At which pressure does the lattice parameter b of PbS (Cmcm) come to 11.08 Å, within 0.04 Å? Calculations with rev-vdW-DF2 in VASP are used to answer this. Runs can be performed at 0, 2, 4, 6 and 8 GPa, and at no other setting.

The search starts at 0 GPa, with a result of 11.72 Å. It is known that pressure usually shortens the lattice parameters. As the value was too high, the search moved to 4 GPa, and the result was 11.23 Å. From a straight line through the two latest runs, the target lies at about 5.2 GPa. The nearest setting available is 6 GPa. It gives 11.08 Å. This is within the tolerance, and the search was stopped after three runs.